I looked for a crystal with a mean nearest-neighbour distance of 3.1376 Å, within 0.0600 Å, among 11 crystals that contain calcium, working through them one at a time with PET-OMat-S in UPET. The mean atomic mass was known beforehand for all candidates, and I have listed it in the table below.

| candidate | mean atomic mass (u) |
|---|---|
| CaCo2S4 (spinel) | 41 |
| CaLaSn5Pb (Pmm2) | 122 |
| CaCdPb (P-62m) | 120 |
| CsCaBr3 (cubic perovskite) | 83 |
| Ca2BeN2 (I4/mmm) | 23 |
| CaIn2 (cubic Laves) | 90 |
| CaMgB8 (Pmn2_1) | 15 |
| SrCa4 (I4/m) | 50 |
| CaMg3Se4 (Cm) | 54 |
| CaMgSi (Pnma) | 31 |
| CaMnCo10 (P6/mmm) | 57 |

The choice was guided by earlier results for crystals that contain calcium, where those with a higher mean atomic mass mostly also have a larger mean nearest-neighbour distance.

To begin with I took CaMgB8, which gave 1.8703 Å. Being too low, the result pointed to a crystal with a higher mean atomic mass. That was CaIn2, at 90 u, with a result of 3.2783 Å. The last two results, joined by a straight line, point to a mean atomic mass of about 83 u. Among the remaining crystals CsCaBr3 is closest, with 83 u, and it gave 3.1248 Å. This is therefore the crystal the search was meant to find, reached after three runs.